**Search for the strain along [0001] under uniaxial stress that gives Ba3AsPO8 (R3m) a target density**

The question is at which strain along [0001] under uniaxial stress the density of Ba3AsPO8 (R3m) reaches 5.04 g/cm³, within 0.01 g/cm³. Calculations with PET-OMat-S in UPET 0.3.1 answer it. Runs are possible only at the following settings: 0, +1.5, +3 and +4.5 %.

The search starts at 0 %. The result is 5.16 g/cm³. Status: the value is too high. Known relation: stretching a crystal usually lowers its density. Next setting: +3 %. Result: 5.08 g/cm³. By a straight line through the last two points, the target lies near +4.5 %. +4.5 % is the nearest setting available. It yields 5.04 g/cm³. The condition is fulfilled. No further runs are needed.